### Setting the gap between filled and empty levels of MgSiN2 (Pna2_1) through adjustment of the share of N replaced by Se

For MgSiN2 (Pna2_1), the share of N replaced by Se is sought at which the gap between filled and empty levels equals -0.004 eV within 0.100 eV. The search uses PBEsol as implemented in the unnamed plane-wave code. It should be borne in mind that the workflow permits runs at 0, 3.12, 6.25 and 12.5 % alone.

The first run, at 0 %, gives 4.037 eV.

The first run was made at one end of the range of settings, and its value came out too high. Only settings on one side of it therefore remain, so 3.12 % was run next, giving 0.569 eV.

The step helped but fell short, and so 12.5 %, beyond it, is tried next. It gives 0.000 eV.

The target is reached to within tolerance, and the search ends.